At which biaxial strain in the (001) plane does the density of TaMoS4 (Pm) reach 6.08 g/cm³, to within 0.02 g/cm³? Calculations with PBE+D3(BJ) in GPAW can answer that. Here the choice is restricted: a run can be set up at -2.4, -1.2, 0, +1.2 and +2.4 %, but nowhere else.

The search opens at +1.2 %, with a result of 6.19 g/cm³.

It is well established that stretching a crystal usually lowers its density. Given that the current value is too high, +2.4 % is the natural next choice, and it yields 6.08 g/cm³. That meets the target within the tolerance, so no further runs are needed.